Using GPAW with PBE, a series of runs for ZrTaCoSi2 (I-4m2) was made to locate the biaxial strain in the (001) plane that gives a volume per atom of 15.847 Å³ to within 0.030 Å³. Runs are restricted to -3, -2, -1 and 0 %.

Starting at 0 %, the calculation yields 16.023 Å³.

The value obtained so far is too high. Since stretching a crystal usually gives it more volume, the next run uses -1 %, which gives 15.841 Å³.

Since this is within the tolerance, no further runs are needed, and the search is complete after two runs.